Selection of a crystal by density of states near the Fermi level among crystals of the Cu3Au type that contain mercury

Which of 10 crystals of the Cu3Au type that contain mercury has a density of states near the Fermi level of 1.248 states/eV per atom within 0.030 states/eV per atom? Candidates are calculated one after the other with PBEsol in Quantum ESPRESSO. Values of mean nearest-neighbour distance for each candidate, from earlier calculations, are listed below.

```
candidate  mean nearest-neighbour distance (Å)
MgHg3                                    3.123
Ta3Hg                                    2.931
Ti3Hg                                    2.884
AuHg3                                    3.073
ZrHg3                                    3.086
ZnHg3                                    3.085
LiHg3                                    3.080
TaHg3                                    3.013
CuHg3                                    2.998
NiHg3                                    2.945
```

Earlier results for crystals of the Cu3Au type that contain mercury show that those with a larger mean nearest-neighbour distance mostly have a lower density of states near the Fermi level. This guides the choice of candidates.

First run: NiHg3, with a density of states near the Fermi level of 0.480 states/eV per atom. Since the value is below the target, Ti3Hg is chosen next for its smaller mean nearest-neighbour distance of 2.884 Å. It yields 1.227 states/eV per atom. The result matches the target, which identifies this crystal as the one sought and ends the search.